### Control of the minimum direct gap of Cu2B2SeS3 (C2) through the biaxial strain in the (001) plane

Calculations with the unnamed plane-wave code at the PBEsol level were used to find the biaxial strain in the (001) plane for which the minimum direct gap of Cu2B2SeS3 (C2) lies within 0.006 eV of 1.479 eV. Only a fixed set of settings could be run, namely -2, -1, 0, +1 and +2 %.

The first run, at 0 %, gave 1.454 eV. The result lay below the target, and with only one run the direction was unclear. A run at +2 % gave 1.500 eV. A linear estimate from the last two results puts the target near +1.1 %. I used the closest available setting, +1 %, which gave 1.480 eV. This is within the tolerance, so the search ended there after three runs.

All of the calculations discussed above are summarised in the following table in order of execution.

```
strain (%)  minimum direct gap (eV)
0                             1.454
2                             1.500
1                             1.480
```